Among 10 crystals of space group R-3, we are looking for a Debye temperature of 707.50 K, within 10.00 K, calculating one candidate after another with PBE in the unnamed plane-wave code. Each candidate's mean atomic mass is known in advance, and the list is below.

| candidate | mean atomic mass (u) |
|---|---|
| MgTiO3 | 24 |
| Li2NbSbO6 | 32 |
| MgMnO3 | 25 |
| LiNbO3 | 30 |
| MgGeO3 | 29 |
| Li2TaSbO6 | 41 |
| MgSnO3 | 38 |
| GaIn3O6 | 51 |
| MgCoO3 | 26 |
| HfNiO3 | 57 |

For crystals of space group R-3, past results suggest that a lower Debye temperature usually comes with a higher mean atomic mass. We pick candidates with that in mind. We began with GaIn3O6, whose Debye temperature comes out at 428.14 K. Since we fell short, the next candidate is MgMnO3, whose mean atomic mass is lower at 25 u. It comes out at 707.34 K. With 707.34 K, MgMnO3 meets the target, and the search ends after two runs.